# Determination of the strain along [010] under uniaxial stress at which YW6P4Cl4 (P-1) reaches a target density

Target: density of YW6P4Cl4 (P-1) equal to 8.72 g/cm³, tolerance 0.01 g/cm³. Variable: strain along [010] under uniaxial stress. Method: PBE. Program: Quantum ESPRESSO 7.5. Runs are available only at the following settings: -2.4, -1.6, -0.8 and 0 %.

First run: setting 0 %, result 8.57 g/cm³. Because stretching a crystal usually lowers its density, and the value obtained so far is too low, the search moves to −0.8 %. This run gives 8.62 g/cm³.

From a linear estimate the target lies at about −2.40 %. At −2.4 %, the nearest available setting, the value is 8.72 g/cm³. This value lies within the tolerance around the target of 8.72 g/cm³, so the search stops here.

Each run described above appears below, ordered by time of execution.

| strain (%) | density (g/cm³) |
|---|---|
| 0 | 8.57 |
| −0.8 | 8.62 |
| −2.4 | 8.72 |